The task is to find the biaxial strain in the (100) plane at which Ba3Al2Si2 (Immm) has an in-plane stress of -1.55 GPa, to within 0.30 GPa. I use r2SCAN in VASP for the runs. In this workflow I am limited to the settings -3, -1.5, +1.5 and +3 %.

At +1.5 %, the first calculation yields 1.19 GPa.
So far the result has been too high. More stretching needs more tensile stress, which is why I chose -1.5 % for the next run. The result was -1.36 GPa.
That is within the tolerance, so the search stops here.